This search covers 15 crystals of two elements. The target minimum direct gap is 4.430 eV, with a tolerance of 0.200 eV. One candidate at a time is calculated with PW91, using VASP. The crystal structures had been relaxed beforehand with a different method, PBEsol. For every candidate, the mean atomic mass is known beforehand. The following table gives it.

| candidate | structure | mean atomic mass (u) |
|---|---|---|
| TiO2 | rutile | 27 |
| SrTe | rock salt | 108 |
| Sn3N4 | P31c | 59 |
| Ge3N4 | P6_3/m | 39 |
| Si3N4 | P6_3/m | 20 |
| GaCl2 | Pnna | 47 |
| Sc2O3 | C2/m | 28 |
| SiO2 | C2/c | 20 |
| Al4C3 | R-3m | 21 |
| Si3N4 | P31c | 20 |
| SiO2 | P4_12_12 | 20 |
| TiO2 | P4_2/mnm | 27 |
| NaS | P-62m | 28 |
| SiO2 | P3_121 | 20 |
| Si5Ge3 | P3m1 | 45 |

Earlier results for crystals of two elements show a pattern. Those with a higher mean atomic mass mostly have a smaller minimum direct gap. This guides our choice among them.

Ge3N4 is the first candidate. It gives a minimum direct gap of 1.984 eV. This is below the target. A lower mean atomic mass should help. Si3N4 (P6_3/m) has a mean atomic mass of 20 u, and its result is 4.523 eV. This value is close enough to 4.430 eV. The search is complete after two runs.